13 films that contain magnesium are candidates. Target surface energy: 0.489 J/m², within 0.050 J/m². Each is calculated in turn with PET-OMat-S in UPET 0.3.1. The mean nearest-neighbour distance of each candidate is known from earlier calculations.

```
candidate          crystal structure    film  mean nearest-neighbour distance (Å)
LiMgSb(110)             half-Heusler   6.7 Å                               2.6816
MgTiTlAg(110)                  F-43m  12.0 Å                               2.8624
MgCoO2(100)                   Pmn2_1   4.9 Å                               1.9117
MgZnO2(11-20)                   R-3m   4.6 Å                               2.0379
MgSc2N(11-20)               P6_3/mmc   4.8 Å                               2.3365
MgCd3Se2S2(010)                   Cm   8.4 Å                               2.5122
Mg2Sn(111)              antifluorite  11.8 Å                               2.8943
MgSb2(010)                    P2_1/m   6.1 Å                               2.8586
MgHfN2(110)                    I-42d   3.4 Å                               1.9615
CaMgSi2Ge2(11-20)                R3m   7.7 Å                               2.5720
MgSnAs2(110)                   I-42d   8.7 Å                               2.6095
MgVO3(110)                      Cmcm   4.7 Å                               1.7680
MgCdS2(11-20)                    R3m   4.1 Å                               2.4095
```

Among films that contain magnesium, a larger mean nearest-neighbour distance has mostly gone with a lower surface energy in earlier results. The choice follows this.

First candidate: MgVO3(110), surface energy 1.209 J/m². The result is too high, so MgSc2N(11-20) follows, its mean nearest-neighbour distance larger at 2.3365 Å. Result 1.211 J/m². Against the rule of thumb, MgSc2N(11-20) lies further from the target. Mean nearest-neighbour distance is not the whole story. Continuing. To bring the result down, Mg2Sn(111) was tried, having a larger mean nearest-neighbour distance of 2.8943 Å. It gives 0.432 J/m². The last two results, joined by a straight line, reach the target at a mean nearest-neighbour distance of approximately 2.8535 Å. The next candidate is therefore MgSb2(010) (2.8586 Å), giving 0.337 J/m². Contrary to the guide, MgSb2(010) is further off. Mean nearest-neighbour distance alone does not set the result. Continuing. Since the value fell short of the target, the next candidate had a smaller mean nearest-neighbour distance. This was LiMgSb(110) (2.6816 Å), which gave 0.462 J/m². This crystal meets the target of 0.489 J/m² within tolerance. Search ends.